## Sifting through crystals of two elements for a given minimum direct gap

There are 10 crystals of two elements to choose from, and the target is a minimum direct gap of 1.65 eV, within 0.20 eV. Each candidate gets its own PBEsol calculation in GPAW.

For every candidate, the mean atomic mass is known in advance, as follows.

```
candidate  structure  mean atomic mass (u)
PtS         P4_2/mmc                   114
In2Te3        I4_1md                   122
CaF2            Pnma                    26
Si7Sn5            Cm                    66
B6As            R-3m                    20
PtP2            Pa-3                    86
ZrO2        fluorite                    41
K3P            Fm-3m                    37
Au2Se          Pn-3m                   158
ScF3            R-3c                    25
```

For crystals of two elements, earlier calculations suggest that the minimum direct gap is mostly smaller when the mean atomic mass is higher. The choice of candidates follows that trend. To begin, PtS is calculated. Its minimum direct gap is 0.45 eV. Below the target, then. Next in line is PtP2, chosen for its lower mean atomic mass of 86 u, and it gives 1.55 eV. This crystal fits, and the search ends here.